# Screening crystals of space group R-3 for a chosen band gap

The task: find, among 14 crystals of space group R-3, a crystal whose band gap is 4.6 eV within 0.2 eV. We run r2SCAN in VASP, one candidate at a time. We already have the mean nearest-neighbour distance for all candidates from earlier calculations. Here they are.

| candidate | mean nearest-neighbour distance (Å) |
|---|---|
| Al6MoO12 | 1.86 |
| Ba2SrTeO6 | 2.15 |
| AgPO3 | 1.83 |
| Cu2WSnO6 | 1.97 |
| CuSnO3 | 2.04 |
| MgCdC2S6 | 1.89 |
| Zr3CN | 2.29 |
| LaMnO3 | 2.02 |
| Sn | 2.87 |
| LuSbO3 | 2.06 |
| AlInSe3 | 2.57 |
| Sc2MnFeO6 | 1.96 |
| CaSnB2O6 | 1.55 |
| LiAsO3 | 1.86 |

Among crystals of space group R-3, a larger mean nearest-neighbour distance has mostly gone with a smaller band gap in earlier results. That guides which candidate we try.

1. We start with Sn: 0.0 eV.
2. Since that is too low, we choose LaMnO3, with a smaller mean nearest-neighbour distance of 2.02 Å, and obtain 0.8 eV.
3. That is too low, so the next pick has a smaller mean nearest-neighbour distance: CaSnB2O6, at 1.55 Å. It gives 4.7 eV.

That is close enough to 4.6 eV. This crystal is the answer, and the search took three runs.